For AlCu (Pmmn), the biaxial strain in the (010) plane is sought that brings the volume per atom to 13.49 Å³, within 0.01 Å³, using PET-MAD-S 1.6 calculations in UPET. Only the settings 0, +1.2, +2.4 and +3.6 % can be computed.

At 0 %, the first run yields 13.29 Å³.
So far the result is too low. Because stretching a crystal usually gives it more volume, the search moves to +1.2 %. The result there is 13.41 Å³.
Drawing a straight line through the last two points puts the target near +2.0 %. At +2.4 %, the nearest available setting, the value is 13.49 Å³.
This is within the tolerance, so the search ends.